For Sn2TeS3 (C2), the strain along [010] under uniaxial stress is sought that gives a band gap of 2.006 eV, with a tolerance of 0.004 eV. All runs use mBJ in VASP. Before these calculations, all structures were relaxed with r2SCAN. No setting other than -2.4, -1.6, -0.8 and 0 % can be used in the runs.

First setting: 0 %. Result: 2.090 eV.

The first run used an end setting of the range and its result was too high, so only settings on one side remain. The next is −1.6 %, which gives 2.033 eV.

The last two runs, joined by a straight line, place the target at about −2.36 %. At −2.4 %, the nearest setting available, the result is 2.005 eV.

This is within the tolerance, and the search ends.